For SiGe4Sn3 (P3m1), the aim is a volume per atom of 27.48 Å³, within 0.02 Å³, and the strain along [0001] under uniaxial stress needed for it is sought through calculations with PET-MAD-S 1.6 in UPET 0.3.1. Runs could be performed at 0, +1, +2 and +3 % and at no other settings.

To begin with, a run at +2 % gives 27.34 Å³. The value so far was too low. Since stretching a crystal usually gives it more volume, the next run moved to +3 %, which gave 27.47 Å³. Since this is within the tolerance of the target value, the search was complete after two runs.